At which biaxial strain in the (0001) plane does the density of SrAg4SbP (R3m) reach 7.387 g/cm³, within 0.010 g/cm³? Calculations with PET-OMat-S in UPET 0.3.1 answer this. Only the values -3, -2, -1 and 0 % can be sampled in the calculations.

We start at 0 %. The result is 7.204 g/cm³. The last value was too low. It is known that stretching a crystal usually lowers its density. This points to -1 % as the next setting. The run gave 7.294 g/cm³. A linear estimate from the last two runs puts the target near -2.0 %. The closest setting is -2 %. It gives 7.383 g/cm³. This value is close enough to the target. The search is complete after three runs.